**Finding the pressure that gives GeTe (R3m) the wanted mean nearest-neighbour distance**

Here the target is a mean nearest-neighbour distance of 2.8186 Å for GeTe (R3m), within 0.0010 Å, and the quantity we vary is the pressure. Calculations are done with PBEsol in GPAW 26.7.0. Keep in mind that calculations are available only at 0, 1.5, 3 and 6 GPa, so the answer has to be one of these settings.

At 0 GPa, the first calculation yields 2.8272 Å.

So far the result is too high. Recall that pressure usually brings the atoms closer together. Following that, we try 1.5 GPa next and obtain 2.8187 Å.

This meets the target of 2.8186 Å within the tolerance, so no further runs are needed.